### Mg2In2O5 (P6_3/mmc): setting the mean nearest-neighbour distance by changing the biaxial strain in the (11-20) plane

The target is a mean nearest-neighbour distance of 2.0125 Å for Mg2In2O5 (P6_3/mmc), with a tolerance of 0.0010 Å. The biaxial strain in the (11-20) plane is varied, and each setting is calculated with PET-MAD-S 1.6 in UPET. Only the values -2, -1, 0, +1 and +2 % can be sampled in the calculations.

The first run, at 0 %, gives 2.0228 Å. The last value was too high. It is known that stretching a crystal usually moves its atoms apart. This points to −1 % as the next setting. The run gave 2.0125 Å. The result is within the tolerance, so the search stops. In total we made two runs.